## Tuning the density of BaSi2 (CdI2 type) by biaxial strain in the (10-10) plane

The target is a density of 4.173 g/cm³ for BaSi2 (CdI2 type), with a tolerance of 0.008 g/cm³. We vary the biaxial strain in the (10-10) plane and compute each setting with r2SCAN in the unnamed code. We restrict the calculations to the settings -1.5, -0.75, 0, +0.75 and +1.5 %, since the setup admits no others.

Starting at +1.5 %, we find 4.107 g/cm³. So far the value is too low. We know that stretching a crystal usually lowers its density. The next run therefore uses 0 % and returns 4.190 g/cm³.

With the target bracketed by 0 % and +1.5 %, we test +0.75 % in between and find 4.148 g/cm³. The target of 4.173 g/cm³ lies between the results for the neighbouring settings 0 % and +0.75 %, but neither result falls within the tolerance. The closest is 0 % with 4.190 g/cm³. A straight line between the two results reaches the target at about +0.30 %.

The following table records each run in the sequence in which it takes place.

| strain (%) | density (g/cm³) |
|---|---|
| 1.5 | 4.107 |
| 0 | 4.190 |
| 0.75 | 4.148 |